Which of the films that contain oxygen has the wanted ionisation energy

Which of 11 films that contain oxygen has an ionisation energy of 7.99 eV, within 0.10 eV? The ionisation energy is calculated for one candidate at a time, with PBEsol in GPAW 26.7.0.

Earlier calculations provide the band gap. The table shows it for each candidate.

```json
[
  {"candidate": "Pb2O3(010)", "crystal structure": "Cmcm", "film": "5.5 Å", "band gap (eV)": 1.635},
  {"candidate": "Bi2TeO2(101)", "crystal structure": "I4/mmm", "film": "7.6 Å", "band gap (eV)": 0.947},
  {"candidate": "MgTa2O6(100)", "crystal structure": "P4_2/mnm", "film": "4.7 Å", "band gap (eV)": 3.359},
  {"candidate": "NbVO5(010)", "crystal structure": "Cm", "film": "9.3 Å", "band gap (eV)": 1.664},
  {"candidate": "Ca2SnO4(010)", "crystal structure": "Pbam", "film": "14.5 Å", "band gap (eV)": 2.728},
  {"candidate": "TaVO5(010)", "crystal structure": "P2_1/m", "film": "9.3 Å", "band gap (eV)": 1.082},
  {"candidate": "SiO2(100)", "crystal structure": "C222_1", "film": "4.3 Å", "band gap (eV)": 5.494},
  {"candidate": "TiO2(001)", "crystal structure": "rutile", "film": "4.4 Å", "band gap (eV)": 1.393},
  {"candidate": "MgHfTiO5(001)", "crystal structure": "C2/m", "film": "10.1 Å", "band gap (eV)": 1.863},
  {"candidate": "GeSnO4(110)", "crystal structure": "I4_1md", "film": "6.9 Å", "band gap (eV)": 1.850},
  {"candidate": "TiZnO3(11-20)", "crystal structure": "R-3", "film": "5.1 Å", "band gap (eV)": 2.809}
]
```

For films that contain oxygen, those with a larger band gap mostly have a higher ionisation energy. This guides the choice.

We begin with NbVO5(010) and get 6.71 eV.

Below the target. The next candidate, TiZnO3(11-20), has a larger band gap of 2.809 eV. It gives 6.87 eV.

The result is below the target. We pick a crystal with a larger band gap. This is MgTa2O6(100), at 3.359 eV. It gives 8.05 eV.

The result meets 7.99 eV. This is the crystal we sought, found after three runs.